Crystals that contain lanthanum: identification of a crystal with a specified formation energy

The search covers 9 crystals that contain lanthanum, with the aim of finding a formation energy of -3.49 eV/atom (tolerance 0.10 eV/atom). Candidates were calculated one after another with PBEsol in VASP. The volume per atom of each candidate, taken from earlier calculations, is listed below.

```
candidate	structure	volume per atom (Å³)
LaInRh2Pb	I4mm	22.3
LaYO3	C2/m	14.7
LaAl6	P4/nbm	20.2
La8Se3S3N4	Pm	24.4
La3Pt3Bi4	I-43d	25.8
LaTaGe2O6	C2/m	14.7
La2YAl3O9	Cmmm	10.5
La4As3N	Pm-3m	26.3
La2LuTaO7	Cmmm	14.3
```

Within crystals that contain lanthanum, earlier results link a larger volume per atom to a higher formation energy in most cases. The candidates were chosen on this basis.

Starting with La2LuTaO7, the formation energy comes out as -3.35 eV/atom. This is above the target, so a crystal with a smaller volume per atom was chosen next: La2YAl3O9, whose volume per atom is 10.5 Å³. It gives -3.41 eV/atom. This crystal is the one sought, and the search ends after two runs.